Computational screening of crystals that contain germanium by minimum direct gap

Using VASP 6.6.1 with G0W0@PBEsol, minimum direct gap is calculated candidate by candidate to find which of 12 crystals that contain germanium reaches 4.94 eV within 0.20 eV. Geometry relaxation had been carried out with r2SCAN+rVV10 before these calculations.

Each candidate's mean atomic mass, available beforehand, is tabulated below.

| candidate | mean atomic mass (u) |
|---|---|
| GeSnTeSe (Pm) | 99.5 |
| Ge4TeSe3 (P2_1/m) | 81.9 |
| Ca2GeSnF8 (P4mm) | 35.3 |
| GeSnSeS (P2_1/m) | 75.6 |
| Ge2Bi2Te5 (P-3m1) | 133.5 |
| Ge2OF2 (C2/m) | 39.9 |
| InGeTe3 (P-31m) | 114.0 |
| Ge3PbS4 (Pm) | 69.2 |
| ScGe2BiTe5 (P3m1) | 115.2 |
| GeSnSe2 (Pmn2_1) | 87.3 |
| Ge3PbSe4 (Pm) | 92.6 |
| AlGeTe3 (P-31m) | 96.5 |

The choice of candidates relies on a trend from earlier results for crystals that contain germanium: a higher mean atomic mass mostly goes with a smaller minimum direct gap. The first candidate, InGeTe3, gives a minimum direct gap of 1.05 eV. Next is Ge2OF2, whose mean atomic mass of 39.9 u is lower. Its result is 4.88 eV. This crystal is the one sought, and the search ends after two runs.